To find a band gap of 1.52 eV within 0.07 eV among 16 crystals of space group P3m1, the candidates are calculated one by one with PBE+D2 in Quantum ESPRESSO. The crystal structures used in these calculations had previously been relaxed with PBE.

The mean atomic mass of each candidate is already known and is listed below.

```json
[
  {"candidate": "Si4GeC5", "mean atomic mass (u)": 25},
  {"candidate": "Si4SnC5", "mean atomic mass (u)": 29},
  {"candidate": "GaInSbP", "mean atomic mass (u)": 84},
  {"candidate": "AlInAsP", "mean atomic mass (u)": 62},
  {"candidate": "MgCdS2", "mean atomic mass (u)": 50},
  {"candidate": "Al2AsP", "mean atomic mass (u)": 40},
  {"candidate": "Ga4Sb3As", "mean atomic mass (u)": 90},
  {"candidate": "Ga4In2Sb3As3", "mean atomic mass (u)": 92},
  {"candidate": "Ni2Pd2Te2SeS", "mean atomic mass (u)": 87},
  {"candidate": "Si5Ge", "mean atomic mass (u)": 36},
  {"candidate": "MnZnSeS", "mean atomic mass (u)": 58},
  {"candidate": "Al4Sb3As", "mean atomic mass (u)": 69},
  {"candidate": "NbSi4C5", "mean atomic mass (u)": 27},
  {"candidate": "NiPdTeSe", "mean atomic mass (u)": 93},
  {"candidate": "B3SbP2", "mean atomic mass (u)": 36},
  {"candidate": "NaCuCl2", "mean atomic mass (u)": 39}
]
```

Within crystals of space group P3m1, earlier results link a higher mean atomic mass to a smaller value of band gap in most cases. The candidates are chosen accordingly.

The search starts with Ga4Sb3As, whose band gap comes out as 0.00 eV.

Because the result is too low, Si4SnC5 is calculated next. Its mean atomic mass of 29 u is lower, and it yields 0.62 eV.

This result is too low, so the next candidate has a lower mean atomic mass: Si4GeC5, with 25 u. It gives 1.49 eV.

This crystal matches the target 1.52 eV, so the search stops here after three runs.